## Finding the biaxial strain in the (001) plane at which AlGa3O6 (Cm) reaches a target band gap

The band gap of AlGa3O6 (Cm) should come to 2.36 eV, within 0.02 eV. Calculations in VASP 6.6.1 with PBE show at which biaxial strain in the (001) plane this happens. Runs are possible only at 0, +1, +2 and +3 %.

The first run, at 0 %, gives 2.42 eV.

The opening run takes an extreme setting. Its value comes out too high, so only the settings on one side stay in play. Next is +2 %, which gives 2.19 eV.

The runs at 0 % and +2 % enclose the target. Between them lies +1 %, which gives 2.32 eV.

The target, 2.36 eV, falls between two neighbouring settings, 0 % and +1 %. Neither result lies within the tolerance, so no setting fits. +1 % comes nearest with 2.32 eV. By linear interpolation, the target corresponds to about +0.6 %.